## Screening crystals of four elements by effective hole mass

Which of 13 crystals of four elements has an effective hole mass of 0.363 mₑ, within 0.040 mₑ? I worked through them one at a time with rev-vdW-DF2 calculations in VASP. From earlier calculations I already had the minimum direct gap of each candidate:

| candidate | minimum direct gap (eV) |
|---|---|
| VReMo2S8 (Imm2) | 1.15 |
| TaPb2BiO6 (Pmm2) | 1.61 |
| ScInAsCl (R3m) | 1.51 |
| GaB3P2N2 (R3m) | 1.08 |
| TaAlPb2O6 (P4/mmm) | 1.50 |
| SrPbAsI (R3m) | 1.52 |
| Ga4TeSeS2 (Cm) | 0.79 |
| NbInPb2O6 (Pmm2) | 2.48 |
| PtSnSe2S2 (Pm) | 0.70 |
| AlB3P2N2 (P-6m2) | 0.67 |
| GaGe2BiS5 (P3m1) | 0.57 |
| Mo2TeSeS2 (P3m1) | 1.20 |
| Bi6Te3Se4S2 (C2/m) | 0.68 |

For crystals of four elements, earlier results show that those with a larger minimum direct gap mostly have a larger effective hole mass, so I used that to guide the choice.

1. First I calculated Mo2TeSeS2 and got 1.073 mₑ.
2. Since the value is too high, the next choice is AlB3P2N2, whose minimum direct gap is smaller at 0.67 eV. The result is 0.211 mₑ.
3. Fitting a straight line to the last two results, the target should be at a minimum direct gap of roughly 0.76 eV. The closest remaining candidate is Ga4TeSeS2 (0.79 eV), which gives 0.360 mₑ.

So this crystal is the answer, after three runs.